Goal of this search: a density of 11.63 g/cm³ for TaNbN2 (Pmm2), with a tolerance of 0.01 g/cm³. The setting varied is pressure. Calculations use PBE in CP2K 2026.2. The choice of settings is fixed. Calculations can be done at 0, 1.5, 3 and 6 GPa, and at no other values.

We start at 0 GPa. The result is 11.52 g/cm³. Here the result is too low. It is known that pressure raises the density. Following this, we try 3 GPa. It yields 11.63 g/cm³. It meets the tolerance. In total the search took two runs.